The search looks among 13 crystals of three elements for one with a minimum direct gap of 6.667 eV, within 0.200 eV. Candidates are calculated one by one with PBE0 in VASP 6.6.1. All calculations use crystal structures relaxed previously with PBE+D3(BJ).

Known values of the mean atomic mass for all candidates are given below.

```
candidate        mean atomic mass (u)
GaInTe2 (P-6m2)                 109.9
Hf3Se5S (P3m1)                  106.9
TiPbBr6 (R3)                     91.8
ZrHfCl8 (P2)                     55.3
Mg2PBr (R3m)                     39.9
Bi3SbS6 (R3m)                    94.1
AlHO2 (Pmmn)                     15.0
Mg2SbBr (R3m)                    62.6
ZrTiCl8 (P2)                     42.3
GaInS2 (P-6m2)                   62.2
LiAlBr4 (Cmmm)                   58.9
Mg3H4O5 (P-3m1)                  13.1
Ga3InSe4 (P3m1)                  80.0
```

Earlier results for crystals of three elements show that those with a higher mean atomic mass mostly have a smaller minimum direct gap. This trend guided the choice of candidates.

The first candidate is GaInS2, with a minimum direct gap of 2.647 eV.

With the value too low, the next candidate is Mg3H4O5, with a lower mean atomic mass (13.1 u). It yields 6.532 eV.

This is the crystal sought. The search took two runs.